Tuning the volume per atom of Ca3SnO (Pm-3m) by strain along [001] under uniaxial stress

Using VASP with PBE, I determine at which strain along [001] under uniaxial stress the volume per atom of Ca3SnO (Pm-3m) is 22.84 Å³, to within 0.02 Å³. The set of settings I can compute is fixed to 0, +0.75, +1.5 and +2.25 %, and no other setting can be checked.

At 0 %, the first calculation yields 22.80 Å³. So far the value is too low. It is known that stretching a crystal usually gives it more volume. I therefore choose +1.5 % as the next setting and obtain 22.99 Å³. Between 0 % and +1.5 % the target is crossed, so I choose +0.75 % next. The result is 22.89 Å³. The search ends without a match. Neighbouring settings 0 % and +0.75 % bracket the target of 22.84 Å³, yet both results stay outside the tolerance. I record 0 % as the closest, with 22.80 Å³, and note that linear interpolation puts the target at about +0.33 %.

I list the complete sequence of runs below, in the order in which I performed them.

```
strain (%)  volume per atom (Å³)
0                          22.80
1.5                        22.99
0.75                       22.89
```